Matching the pressure of HfO2 (fluorite) to a target through the uniaxial strain along z

We searched for the uniaxial strain along z that brings the pressure of HfO2 (fluorite) to 6.99 GPa within 0.60 GPa, using PBE in the unnamed plane-wave code. We can run at -3, -2.5, -2, -1.5, -1, -0.5, +0.5, +1, +1.5, +2, +2.5 and +3 % and at no other setting.

First result: 1.25 GPa, at -0.5 %.

Because stretching a crystal lowers the pressure in it, a result that is too low points to -1 %. That run gives 2.53 GPa.

Still short of the target after the last step, we go further to -1.5 %, which yields 3.85 GPa.

A straight line through the last two runs reaches the target near -2.69 %. The nearest available setting, -2.5 %, gives 6.60 GPa.

The target, 6.99 GPa, is met within tolerance, and the search ends.